## Crystals of space group I-4: screening by effective hole mass

The aim is an effective hole mass of 1.55 mₑ, within 0.09 mₑ, among 10 crystals of space group I-4. Each candidate gets its own TASK calculation in VASP 6.6.1. No relaxation was part of these runs. The structures had already been relaxed with r2SCAN. Earlier calculations already give the band gap of every candidate, listed below.

```
candidate   band gap (eV)
MgCdSi2P4            2.24
LuYV2O8              3.40
YV2GaO8              2.68
BaCaW2S8             1.90
TiSnS4               1.62
YV2InO8              2.89
TlCu2BSe4            0.38
Cd2SiGeP4            2.02
Cd2SiGeAs4           1.11
HfSnS4               2.38
```

Previous data on crystals of space group I-4 link a larger band gap to a larger effective hole mass in most cases, and that steers which candidate comes next.

The search starts with TlCu2BSe4, whose effective hole mass comes out at 0.18 mₑ.

Too low. Next is BaCaW2S8, which has a larger band gap (1.90 eV), giving 1.50 mₑ.

This is the crystal we were looking for, so the search stops here.